## Ge6Te3Se2S (C2/m): the pressure that gives a wanted volume per atom

Question: which pressure gives Ge6Te3Se2S (C2/m) a volume per atom of 24.193 Å³, to within 0.040 Å³? Runs with UPET 0.3.1 at the PET-OMat-S level settle it. No setting other than 0, 0.5, 1 and 1.5 GPa can be run.

First result: 23.978 Å³, at 1 GPa. Because pressure lowers the volume per atom, a result that is too low points to 0.5 GPa. That run gives 24.216 Å³.

The result is within tolerance, which ends the search after two runs. Between the runs, an interpolation puts exactly 24.193 Å³ near 0.548 GPa.